**Adjusting biaxial strain in the (0001) plane to reach a chosen density in NbWMo2S8 (P3m1)**

Which biaxial strain in the (0001) plane brings the density of NbWMo2S8 (P3m1) to 5.631 g/cm³, within 0.010 g/cm³? Calculations with GFN1-xTB, done in tblite, settle this. Only the settings 0, +0.75, +1.5 and +2.25 % can be computed.

Run 1 is at 0 %. It gives 5.850 g/cm³. Result so far: too high. From physics, stretching a crystal usually lowers its density. The search therefore continues with +0.75 %, which gives 5.776 g/cm³. A straight line through the last two runs reaches the target at about +2.22 %. The nearest available setting is +2.25 %. It gives 5.632 g/cm³. The result is close enough to the target. No further run is needed.

Below is the full list of runs, in the order they were carried out.

```
strain (%)  density (g/cm³)
0                     5.850
0.75                  5.776
2.25                  5.632
```